**Adjusting the Fermi velocity of GeSn (Fmmm) by varying the biaxial strain in the (001) plane**

Here the aim is to adjust the biaxial strain in the (001) plane until the Fermi velocity of GeSn (Fmmm) comes within 0.03 ×10⁵ m/s of 8.73 ×10⁵ m/s. Each run is a calculation with PBE in CP2K. Only the settings 0, +1.5, +3 and +4.5 % are available for the calculations.

At +1.5 %, the calculated value is 8.51 ×10⁵ m/s. The value is below the target, but one run alone does not show which way to move. A second run at +3 % yields 8.30 ×10⁵ m/s. If we draw a straight line through the last two runs, it meets the target at roughly -0.1 %. We therefore take the nearest available setting, 0 %, and obtain 8.74 ×10⁵ m/s. The result meets the target of 8.73 ×10⁵ m/s within the tolerance, and no further runs are needed.